Calculations with PBE in VASP 6.6.1 show at which strain along [001] under uniaxial stress the volume per atom of V6SiGe (Pm-3) comes to 13.232 Å³, within 0.004 Å³. The available settings are -1, -0.5, 0, +0.5 and +1 %. No others can be used.

The first run, at -1 %, gives 13.207 Å³. The current result is too low. Because stretching a crystal usually gives it more volume, the search turned to 0 %, which gave 13.250 Å³.

Drawing a straight line through the last two results gives about -0.42 %. The run at -0.5 %, the nearest setting, yields 13.229 Å³. The result lies within the tolerance. No further runs are needed.